**Which share of Cd replaced by Hg gives Cd5Te4Se (I-4) the wanted lattice parameter c**

For Cd5Te4Se (I-4), we look for the share of Cd replaced by Hg at which the lattice parameter c equals 6.473 Å to within 0.002 Å. Each run uses r2SCAN in VASP. The available runs cover 0, 20, 60, 80 and 100 % and no other settings.

The first run, at 60 %, gives 6.489 Å. This is too high, and one run does not show which way to go. A second run at 80 % gives 6.499 Å. A straight line through the last two runs reaches the target at about 28 %. The nearest available setting is 20 %, which gives 6.478 Å. A linear estimate from the last two runs puts the target near 6 %. We run at 0 %, the closest available setting, and obtain 6.472 Å. The result is close enough to 6.473 Å, and no further runs are needed.